Here's a search through 10 crystals that contain caesium for a formation energy of −1.926 eV/atom (tolerance 0.080 eV/atom). Each formation energy is an MS2 calculation in VASP, done one candidate at a time. The table lists the mean atomic mass of each candidate, which was known beforehand:

```
candidate     structure  mean atomic mass (u)
CsRbNa2Be2F8         P3                 31.03
CsSnI2Br         P4/mmm                117.06
Cs2SnSe3           C2/m                103.57
Cs2PtGe2          P-3m1                121.23
CsSnIBrCl          Pmmm                 98.77
CsLuS2             R-3m                 93.00
CsLaS2             R-3m                 83.98
Cs3KAu4           Im-3m                153.21
CsK3Au4           Im-3m                129.76
Cs2PbSe3           C2/m                118.32
```

The earlier results for crystals that contain caesium point to a trend: a higher mean atomic mass mostly goes along with a higher formation energy. That's what guides the choice here.

First up: CsSnIBrCl, with a formation energy of −1.291 eV/atom. That's too high, so next is a crystal with a lower mean atomic mass: CsLaS2, at 83.98 u. It gives −2.026 eV/atom. A straight line through the last two results puts the target at a mean atomic mass of about 85.99 u. Of the candidates left, CsLuS2 is closest (93.00 u), and it gives −1.922 eV/atom. It's within the tolerance, so this is the one. Total: three runs.